**Finding the pressure that gives VNi3 (I4/mmm) a chosen lattice parameter a**

Calculations with MACE-MPA-0 in MACE determine the pressure that brings the lattice parameter a of VNi3 (I4/mmm) to 3.531 Å within 0.004 Å. Calculations can be run at 0, 4, 8 and 16 GPa and at no other settings.

At 0 GPa the value is 3.550 Å. 8 GPa comes next, because the value is too high and pressure usually shortens the lattice parameters. It yields 3.509 Å. A straight line through the last two runs reaches the target at about 3.7 GPa. The nearest available setting, 4 GPa, gives 3.529 Å. The search is complete after three runs, as this result lies within tolerance.